**Looking among crystals that contain aluminium for one with a given formation energy**

The search covers 10 crystals that contain aluminium, looking for a formation energy of 0.263 eV/atom within 0.020 eV/atom, and each candidate is calculated individually with PET-OMat-S in UPET 0.3.1.

The candidates and their mean nearest-neighbour distances, as obtained in earlier calculations, are as follows:

```
candidate             mean nearest-neighbour distance (Å)
Al5GaAsPN4 (P3)                                      1.99
AlNi2Cu4Pt (R-3m)                                    2.48
Al3Ga2InP6 (Cm)                                      2.39
Al3Ga2As4N (I-4m2)                                   2.33
MnAl2Si (P6_3/mmc)                                   2.46
VAlBi (P3_112)                                       2.80
GaAlP2 (P3m1)                                        2.38
Ti2Al2Ni2CuRu (P4mm)                                 2.58
ScAlCdTe2S2 (C2)                                     2.46
Al2SbAs (Pmc2_1)                                     2.54
```

Among crystals that contain aluminium, earlier results indicate that a larger mean nearest-neighbour distance usually goes with a higher formation energy. That trend is used to guide the search. First up is ScAlCdTe2S2, with a result of -0.888 eV/atom. As the result lies below the target, the search continues with VAlBi, where the mean nearest-neighbour distance is larger at 2.80 Å, and obtains 0.264 eV/atom. This is the crystal we were looking for, so the search stops here.